### Finding the strain along [110] under uniaxial stress at which ZnCu2SiTe4 (I-42m) reaches a chosen uniaxial stress

The aim here is to find the strain along [110] under uniaxial stress at which the uniaxial stress of ZnCu2SiTe4 (I-42m) reaches -2.819 GPa, within 0.200 GPa. This is done with calculations using HSE06 in VASP 6.6.1. No settings other than -3, -1.5, +1.5 and +3 % can be used in the calculations.

The value at +1.5 %, the first setting tried, is 0.717 GPa. At this stage the value is too high. Since more stretching needs more tensile stress, the search moved to -3 %, and the calculation there gave -2.892 GPa. The result is within the tolerance, so the search is complete after two runs. If the runs are interpolated, the setting for exactly -2.819 GPa comes out as about -2.91 %.